Finding the right thickness of a film with (110) faces for a chosen electron affinity in CdS (zinc blende)

At which thickness of a film with (110) faces does the electron affinity of CdS (zinc blende) reach 4.38 eV, to within 0.03 eV? Calculations with PBE+D3 in PySCF can answer that. These values rest on structures that had already been relaxed with a different method, PBE. The calculations can only be run at a fixed set of settings: 6.2, 10.4, 14.5 and 18.7 Å.

The search opens at 14.5 Å, with a result of 4.55 eV. The value is above the target. With a single point the direction is unclear, so the next run is at 18.7 Å, giving 4.65 eV.

The last step went the wrong way, so the next run is on the other side, at 6.2 Å. It gives 4.11 eV. The runs at 6.2 Å and 14.5 Å enclose the target, so the search moves to 10.4 Å, between them, where the value is 4.40 eV. This lands close enough to the target of 4.38 eV, and the search stops there.